At which pressure does the density of Zr2HfSiC4 (P3m1) come to 6.09 g/cm³, within 0.02 g/cm³? Calculations with SevenNet-l3i5 in SevenNet 0.13.0 answer this. No values are stored for settings other than 0, 2.5, 5 and 10 GPa.

The search opens with a run at 0 GPa, which gives 5.99 g/cm³. The value so far is too low. Since pressure raises the density, the next run uses 2.5 GPa, which gives 6.09 g/cm³. That result is close enough to 6.09 g/cm³, and the search stops after two runs.